This search targets a formation energy of -1.8768 eV/atom, within 0.0900 eV/atom, among 13 crystals that contain hafnium. Each candidate is calculated separately with PBEsol in Quantum ESPRESSO 7.5.

For all candidates, the mean atomic mass is available beforehand:

```
candidate           mean atomic mass (u)
MgHfTiPbO6 (F-43m)                    55
ScHf2AlO7 (C2)                        49
Zr2HfN3 (P6_3/mmc)                    67
HfTiNbN3 (Imm2)                       60
Hf2Ti6C5 (R-3m)                       54
HfTiO (P2/m)                          81
Hf3TiGe4 (Cmmm)                      109
Zr3HfS8 (C2/m)                        59
HfNbGe2O8 (P422)                      45
HfC (P6_3/mmc)                        95
Ba2Hf7Se16 (R-3)                     112
Hf4C3N (Pm-3m)                        96
HfVO4 (P-4m2)                         49
```

Guided by earlier results for crystals that contain hafnium, in which the formation energy is mostly higher where the mean atomic mass is higher, the search proceeds accordingly.

The search begins with HfVO4. Its calculated formation energy is -2.8371 eV/atom. To raise the result, the search moves to a higher mean atomic mass with HfTiO (81 u), which gives -1.8396 eV/atom. After two runs, this crystal is identified as the one sought.